Which pressure brings the lattice parameter a of Ba2ZrSnO6 (P4/mmm) to 5.759 Å, give or take 0.006 Å? The calculations below, done with rigid-ion Morse in LAMMPS 22 Jul 2025, settle it. Runs were only possible at 0, 3, 6 and 12 GPa, so the answer is limited to those points.

I began at 0 GPa and got 5.878 Å. Here the physics helps: pressure usually shortens the lattice parameters. With the current value too high, the search moves to 6 GPa, giving 5.812 Å. Based on a straight line through the previous two runs, about 10.8 GPa should do it. Running at 12 GPa, the nearest option, gives 5.756 Å. That matches 5.759 Å within tolerance, so the search is done.